**Screening crystals of space group I4_1md for a target maximum zone-centre phonon frequency without LO shift**

Out of 10 crystals of space group I4_1md, I wanted one whose maximum zone-centre phonon frequency without LO shift came to 580 cm⁻¹ within 10 cm⁻¹. I ran r2SCAN calculations in VASP, one candidate after another.

The mean atomic mass of each candidate was already known and is listed below.

| candidate | mean atomic mass (u) |
|---|---|
| MoP | 63 |
| TaAs | 128 |
| NbP | 62 |
| SrPdTe | 107 |
| NbN | 53 |
| NbAs | 84 |
| WAs | 129 |
| TaP | 106 |
| WP | 107 |
| BaPdTe | 124 |

Earlier results for crystals of space group I4_1md showed that those with a higher mean atomic mass mostly had a lower maximum zone-centre phonon frequency without LO shift, so I used that to guide the choice.

1. First I calculated WAs. Its maximum zone-centre phonon frequency without LO shift was 282 cm⁻¹.
2. That was too low, so I took a crystal with a lower mean atomic mass next: NbP, with a mean atomic mass of 62 u. It gave 389 cm⁻¹.
3. The result was below the target, so the next candidate needed a lower mean atomic mass. I chose NbN (53 u), which gave 585 cm⁻¹.

With this crystal inside the tolerance, the search was complete after three runs.